# Selecting from crystals that contain cadmium by volume per atom

Runs with SevenNet-0 in SevenNet are used to find a crystal with a volume per atom of 37.0 Å³, within 0.6 Å³. There are 13 crystals that contain cadmium to choose from, and they are calculated one at a time.

For every candidate, the mean atomic mass is already known. It is given in the table below.

| candidate | structure | mean atomic mass (u) |
|---|---|---|
| ZnCdGeSnO6 | R3 | 46.51 |
| Zn3CdTe2S2 | Cmm2 | 78.48 |
| Mn3CdGe2 | P6/mmm | 70.41 |
| Cd4HgO5 | I4/m | 73.02 |
| ZnCd2Se3 | I4/mmm | 87.85 |
| Cd3HgTe4 | R3m | 131.03 |
| Li2CdSi | Heusler | 38.59 |
| MnCdSe2 | P3m1 | 81.32 |
| CsCdH3 | cubic perovskite | 49.67 |
| CdCo3N | Pm-3m | 60.64 |
| Cd2SiGeN4 | Pc | 47.70 |
| Zn3CdO4 | Cm | 46.57 |
| CdO | zinc blende | 64.20 |

Within crystals that contain cadmium, the volume per atom is mostly larger where the mean atomic mass is higher. This rule from earlier results directs the search.

CdCo3N is calculated first. It gives 11.4 Å³.

The value is below the target. The next candidate should have a higher mean atomic mass. Cd3HgTe4 has 131.03 u, and it gives 36.6 Å³.

This is within the tolerance. This crystal is the one sought.